Among 9 crystals that contain zinc, I searched for the one whose band gap is 1.760 eV, with a tolerance of 0.100 eV. I calculated the band gap for each candidate in turn using PBEsol in Quantum ESPRESSO. The atomic positions and cell shapes come from a relaxation that I had done before with LDA. Since the mean atomic mass was already available for all candidates, I collected it in this table.

```
candidate          mean atomic mass (u)
MnZnS2 (P4/mmm)                   46.11
Zn5Al3 (F222)                     50.98
ZnCd2Te2S (Imm2)                  96.24
ZnSiN2 (Pna2_1)                   30.37
MgZnO2 (Cmmm)                     30.42
ZnAu3 (R-3m)                     164.07
MgZnO2 (R-3m)                     30.42
Sc2ZnSe2S2 (Cmm2)                 53.91
MgZnO2 (P4/mmm)                   30.42
```

For crystals that contain zinc, earlier results suggest that the band gap is mostly smaller when the mean atomic mass is higher. I used this rule to pick candidates.

1. The search started with MgZnO2 (R-3m), whose band gap turned out to be 2.825 eV.
2. Because the result was too high, I looked for a higher mean atomic mass and chose Sc2ZnSe2S2 at 53.91 u. I got 1.730 eV.

So this is the crystal I was searching for, and I stopped at this point.